We look among 8 crystals that contain arsenic for a mean nearest-neighbour distance of 1.735 Å within 0.020 Å, calculating one candidate after another with rev-vdW-DF2 in VASP. The table gives the known mean atomic mass for every candidate.

```
candidate,structure,mean atomic mass (u)
WMoAs2I2,P-6m2,113.9
BaInAuAs2,P3m1,119.8
Al3B3AsN5,P3m1,21.5
MnBeAsCl,Cm,43.6
Sb5As3Se12,Pm,89.1
Ga3Sb2As2N3,R3m,64.5
TiAsI,P3m1,83.2
WAsF,P-6m2,92.6
```

In earlier results for crystals that contain arsenic, mean atomic masses and mean nearest-neighbour distances mostly rise together, a higher mean atomic mass going with a larger mean nearest-neighbour distance. This guides the choice.

1. The first run, for BaInAuAs2, gives 2.801 Å.
2. To come down, the search turns to a lower mean atomic mass: Al3B3AsN5 (mean atomic mass 21.5 u) yields 1.732 Å.

This crystal is therefore the answer, found after two runs.